Target: a lattice parameter a of 4.688 Å, within 0.003 Å, for WSiGe (Cmmm). Setting varied: share of Ge replaced by Sn. Method: r2SCAN in the unnamed code. No setting other than 0, 8.33, 12.5 and 25 % can be run.

A first calculation at 0 % returns 4.626 Å. The opening run, at an extreme setting, gave too low a value. That leaves settings on a single side. Next is 12.5 %, with a result of 4.656 Å. By a linear estimate the target lies at about 25.8 %. The run at 25 %, the nearest setting, gives 4.686 Å. The result lies close enough to 4.688 Å, within the tolerance, and the search is complete.

The table gives every run from this text, in order of execution.

| share replaced (%) | a (Å) |
|---|---|
| 0 | 4.626 |
| 12.5 | 4.656 |
| 25 | 4.686 |